The question here is simple: which biaxial strain in the (0001) plane gives CoPdSe2 (R-3m) a density of states near the Fermi level of 0.866 states/eV per atom, to within 0.007 states/eV per atom? We answer it step by step with PBEsol calculations in SIESTA 5.4.2. We are limited to a fixed set of settings here, namely -2.4, -1.2, 0, +1.2 and +2.4 %, so no other values can be chosen.

At -2.4 %, the first run comes out at 0.796 states/eV per atom. As the first run was made at an end of the range and fell short, there is just one direction left to explore. Trying -1.2 % gives 0.833 states/eV per atom. Using a linear estimate based on the last two runs, the target should lie at about -0.1 %. We try 0 %, the nearest available setting, which gives 0.866 states/eV per atom. That is close enough to the target of 0.866 states/eV per atom, and we can stop.